## Adjustment of share of Cs replaced by K to meet a volume per atom specification for Cs2TaCl6 (Fm-3m)

The task is to locate the share of Cs replaced by K at which Cs2TaCl6 (Fm-3m) reaches a volume per atom of 30.0 Å³, with a tolerance of 0.2 Å³. Calculations were done with PET-OMat-S in UPET 0.3.1. Runs are available only at 0, 25, 50, 75 and 100 %.

At 100 %, the starting point, the result is 28.8 Å³. Run one was made at the end of the range and returned too low a value. That leaves settings on one side only. 75 % comes next and gives 30.0 Å³. Since this is within tolerance, the search ends after two runs.